Finding the biaxial strain in the (0001) plane that gives CdIr4 (R-3m) a target density

At which biaxial strain in the (0001) plane does the density of CdIr4 (R-3m) come to 19.579 g/cm³, within 0.040 g/cm³? We answer this with calculations using r2SCAN in VASP. We restrict the calculations to the settings -1.5, -0.75, 0, +0.75 and +1.5 %, since the setup admits no others.

We start at 0 % and obtain 19.384 g/cm³. So far the value is too low. We know that stretching a crystal usually lowers its density. The next run therefore uses -1.5 % and returns 19.780 g/cm³.

A straight line through the two latest runs points to about -0.74 %. The closest available setting, -0.75 %, returns 19.581 g/cm³. That meets the tolerance, so no further run is needed.

Below we list the runs described so far, one row per run, in order of execution.

| strain (%) | density (g/cm³) |
|---|---|
| 0 | 19.384 |
| -1.5 | 19.780 |
| -0.75 | 19.581 |